For CaTi2PbO6 (P4/mmm), the pressure was sought at which the calculated lattice parameter a equals 3.8238 Å within 0.0020 Å. All runs used LDA in VASP. At 0, 2, 4 and 8 GPa, and at no other setting, runs could be performed.

The first run, at 0 GPa, gives 3.8468 Å. It is known that pressure usually shortens the lattice parameters. With the current value too high, 2 GPa is chosen next and yields 3.8348 Å. Next, 4 GPa is chosen as the available setting nearest to 3.8 GPa, where a straight line through the last two results meets the target. It gives 3.8233 Å. The result meets the target of 3.8238 Å within the tolerance, which ends the search.